Calculations with PBE in CP2K are used to find the share of Si replaced by Sn that brings the effective electron mass of Si2GeN4 (Pm) to 0.332 mₑ, within 0.020 mₑ. Before these calculations, the structures had been relaxed with PBEsol. Calculations are available only at the following settings: 25, 50, 75 and 100 %.

Starting at 25 %, the value comes out as 0.366 mₑ. A value that is too high at an extreme setting leaves one direction open. The search moves to 75 %, which gives 0.222 mₑ. The runs at 25 % and 75 % lie on either side of the target. At 50 %, in between, the value is 0.287 mₑ. The search ends without a setting that meets the target. The settings 25 % and 50 % are adjacent, and their results enclose 0.332 mₑ, yet both lie outside the tolerance. Of the two, 25 % comes closest with 0.366 mₑ. Interpolating linearly gives about 36 %.